The question for PbS (rock salt) is this: at which biaxial strain in the (001) plane does its mean nearest-neighbour distance come to 2.952 Å, within 0.001 Å? Calculations with PET-OMAD-S in UPET 0.3.1 will tell us. In answering this, we are restricted to the settings at which a run can be made, namely 0, +1, +2 and +3 %.

We begin at +3 %, where the calculation yields 2.937 Å. A value that is too low at an end of the range tells us which way to go, since settings exist on one side only. The next step is +1 %, and this run gives 2.947 Å. A linear estimate from the last two runs places the target near 0.0 %. The nearest setting we can use is 0 %, and there the calculation gives 2.953 Å. This meets the target of 2.952 Å within the tolerance, which brings the search to an end.

The following table brings together the runs from the preceding discussion, arranged in the order in which they were done.

<table>
<tr><th>strain (%)</th><th>mean nearest-neighbour distance (Å)</th></tr>
<tr><td>3</td><td>2.937</td></tr>
<tr><td>1</td><td>2.947</td></tr>
<tr><td>0</td><td>2.953</td></tr>
</table>